# A computational search of crystals of space group Cm that contain phosphorus for a specified minimum direct gap

We search 10 crystals of space group Cm that contain phosphorus for one with a minimum direct gap of 1.57 eV to within 0.05 eV, computing each candidate in turn with r2SCAN in VASP.

Below, each candidate is given with its formation energy from prior calculations.

| candidate | formation energy (eV/atom) |
|---|---|
| MgVPO6 | -2.55 |
| Al6As5P | -0.65 |
| Al3In2As4P | -0.53 |
| Ga8AsP7 | -0.51 |
| In8AsP7 | -0.37 |
| AlGa3AsP3 | -0.55 |
| Al5AsP4 | -0.72 |
| HfGeSn2P4 | -0.10 |
| Al8AsP7 | -0.73 |
| Ga5SbAs3P | -0.40 |

Earlier results for crystals of space group Cm that contain phosphorus show that a higher formation energy mostly goes with a smaller minimum direct gap, which guides the choice of candidates.

The search begins with AlGa3AsP3. Its calculated minimum direct gap is 1.94 eV. Too high: the next candidate needs a higher formation energy. HfGeSn2P4, at -0.10 eV/atom, yields 0.90 eV. A linear estimate from the last two results places the target near a formation energy of -0.39 eV/atom. The closest remaining candidate, Ga5SbAs3P at -0.40 eV/atom, yields 0.77 eV. Ga5SbAs3P departs from the rule of thumb, as its result lies further from the target. Factors beyond formation energy play a role. To raise the result, the search moves to a lower formation energy with Al3In2As4P (-0.53 eV/atom), which gives 1.56 eV. The search concludes with this crystal, which matches the target.